# Crystals of space group Imm2: search by formation energy

We search 10 crystals of space group Imm2 for a formation energy of −0.4843 eV/atom within 0.0300 eV/atom, running PET-MAD-S 1.6+D3(BJ) in UPET for one candidate after another.

The table lists the mean nearest-neighbour distance of each candidate, taken from earlier calculations.

```json
[
  {"candidate": "AlGa2Sb2As", "mean nearest-neighbour distance (Å)": 2.5592},
  {"candidate": "Cd5Hg2Te6Se", "mean nearest-neighbour distance (Å)": 2.7713},
  {"candidate": "Mo2TeSe3", "mean nearest-neighbour distance (Å)": 2.5553},
  {"candidate": "Zn4HgTe5", "mean nearest-neighbour distance (Å)": 2.6459},
  {"candidate": "Al2GaIn2Sb5", "mean nearest-neighbour distance (Å)": 2.6784},
  {"candidate": "MgZn4Se4S", "mean nearest-neighbour distance (Å)": 2.4229},
  {"candidate": "MgCd4Se4S", "mean nearest-neighbour distance (Å)": 2.5840},
  {"candidate": "Al4GaSb5", "mean nearest-neighbour distance (Å)": 2.6577},
  {"candidate": "TaNbBi2", "mean nearest-neighbour distance (Å)": 2.8496},
  {"candidate": "Al3SbAs2", "mean nearest-neighbour distance (Å)": 2.4847}
]
```

Earlier results for crystals of space group Imm2 show that those with a larger mean nearest-neighbour distance mostly have a higher formation energy. This guides the choice of the next candidate. We start with Mo2TeSe3. Its formation energy comes out as −0.6284 eV/atom. Too low. The next candidate, MgCd4Se4S, has a larger mean nearest-neighbour distance of 2.5840 Å and gives −0.9191 eV/atom. MgCd4Se4S goes against the rule of thumb: its result is further from the target, so other factors besides the mean nearest-neighbour distance matter. Since the value is too low, we choose Cd5Hg2Te6Se, whose mean nearest-neighbour distance is larger at 2.7713 Å. The result is −0.4649 eV/atom. With this result, the sought crystal is found and the search is complete.